### Crystals of four elements: screening by band gap

This section searches 10 crystals of four elements for one whose band gap is 2.10 eV, within 0.08 eV. Each candidate is calculated separately with LDA in GPAW 26.7.0 with local orbitals. The structures used here had been relaxed previously with a separate method, r2SCAN.

The mean atomic mass of each candidate is already known and is listed below.

| candidate | mean atomic mass (u) |
|---|---|
| ZrHfCo4Si4 (P4/mmm) | 62 |
| AlCuSeS (P-4) | 50 |
| GaAgHg2Se4 (I-42m) | 112 |
| TiSi2GeO8 (P3m1) | 25 |
| InTlCu2Se4 (I-4) | 95 |
| Ba2InBiO6 (P4/mmm) | 69 |
| MgBeSi2As4 (I-4) | 49 |
| Zn3HgSeS3 (R3m) | 71 |
| Zn2AlAgSe4 (I-42m) | 73 |
| InTlCu2Se4 (P222_1) | 95 |

Earlier results for crystals of four elements show that a higher mean atomic mass mostly goes with a smaller band gap. This tendency guided the choice of candidates.

The first calculation, for Zn3HgSeS3, yields a band gap of 0.84 eV.

To raise the result, a candidate with a lower mean atomic mass is selected: MgBeSi2As4 (49 u), giving 1.16 eV.

Since the result is too low, TiSi2GeO8 is chosen next for its lower mean atomic mass of 25 u. Its calculated value is 4.24 eV.

The search ended without a result. On the evidence of the computed values and the rule that guided the selection, the sought crystal would have a mean atomic mass between 25 u and 49 u, but none of the remaining untried candidates falls within that range. The closest value obtained was that of MgBeSi2As4, at 1.16 eV.